Screening crystals of space group R3m that contain germanium for a prescribed mean nearest-neighbour distance

Among 12 crystals of space group R3m that contain germanium, we seek one with a mean nearest-neighbour distance of 2.50 Å within 0.03 Å. The mean nearest-neighbour distance is calculated for one candidate at a time with PBE in VASP.

The following table gives the known mean atomic mass for all candidates.

| candidate | mean atomic mass (u) |
|---|---|
| ZrSiGe2 | 66.14 |
| GeSnC8 | 28.74 |
| Ge2BiSb3Te8 | 124.31 |
| Si3Ge2 | 45.90 |
| Mo4Ge3Sn | 90.05 |
| Ru4GeC3 | 64.12 |
| SiGeSn2O8 | 38.84 |
| Li2MgSiGe2 | 35.26 |
| Si13Ge | 31.27 |
| Si6Ge3SnC4 | 39.51 |
| Si2GeSn2 | 73.24 |
| Si3GeC | 33.78 |

Among crystals of space group R3m that contain germanium, previous calculations indicate that a higher mean atomic mass generally accompanies a larger mean nearest-neighbour distance, and the selection is made accordingly.

1. The search starts with Si3GeC, which gives 2.13 Å.
2. With the result too low, Ru4GeC3 is selected for its higher mean atomic mass (64.12 u). Its calculated value is 2.01 Å.
3. For Ru4GeC3, the value departed from the target against expectation, so the mean atomic mass alone does not determine the outcome. The search proceeds nonetheless. With the result too low, Mo4Ge3Sn is selected for its higher mean atomic mass (90.05 u). Its calculated value is 2.56 Å.
4. With the result too high, Si2GeSn2 is selected for its lower mean atomic mass (73.24 u). Its calculated value is 2.55 Å.
5. The result being too high, the search proceeds to ZrSiGe2, whose mean atomic mass of 66.14 u is lower. It returns 2.49 Å.

Its result meets the target of 2.50 Å, so this is the crystal that was looked for.